## Setting the volume per atom of ZrTi3S8 (C222) by varying the biaxial strain in the (001) plane

Which biaxial strain in the (001) plane gives ZrTi3S8 (C222) a volume per atom of 20.73 Å³, allowing 0.03 Å³? The answer comes from calculations with r2SCAN, run in VASP. Runs can only be done at -1.5, -1, -0.5 and 0 %. Nothing in between is available.

The first run, at 0 %, gives 21.08 Å³. So far the result is too high. It is known that stretching a crystal usually gives it more volume. This points to -1 % as the next setting, and it gives 20.81 Å³. The linear estimate from the last two runs puts the target near -1.30 %. We run at -1.5 %, the closest setting, and obtain 20.67 Å³. No available setting meets the tolerance. The neighbours -1.5 % and -1 % bracket 20.73 Å³, and of these -1.5 % comes closest at 20.67 Å³. Linear interpolation puts the target near -1.29 %.